Which of 9 crystals that contain zirconium has a Young's modulus of 142.6 GPa, within 9.0 GPa? We calculate the Young's modulus one candidate at a time with PET-OMat-S in UPET.

The table below lists the formation energy for every candidate, taken from earlier calculations.

```
candidate     structure  formation energy (eV/atom)
Zr3CN               R3m                      -1.146
Sc2ZrNbAg4         Pmm2                      -0.006
Zr2InFeCo          Cmmm                      -0.283
ZrTi2VN4           P2/m                      -1.548
ZrSiC2              R3m                       0.032
ZrTi2TaSi4           Pm                      -0.726
Zr7HfC6N2          C2/m                      -1.195
Zr5Hf2CN6            Cm                      -1.717
ZrTi2VSi6Ge2         C2                      -0.461
```

In earlier results for crystals that contain zirconium, formation energy and Young's modulus mostly move in opposite directions: a higher formation energy tends to mean a lower Young's modulus. For Zr3CN, the first candidate, we obtain 224.2 GPa. We need to come down, so we try a higher formation energy: ZrTi2TaSi4 at -0.726 eV/atom, which gives 240.6 GPa. Against expectation, ZrTi2TaSi4 ends up further from the target. The formation energy is only part of the picture, and the search continues. Since the result is above the target, we pick a crystal with a higher formation energy, namely Sc2ZrNbAg4 (-0.006 eV/atom). It gives 76.5 GPa. From a straight line through the last two points, the target should sit at a formation energy of about -0.296 eV/atom. Zr2InFeCo, at -0.283 eV/atom, is the closest one left and gives 140.2 GPa. This crystal is the one we were looking for, and the search stops here.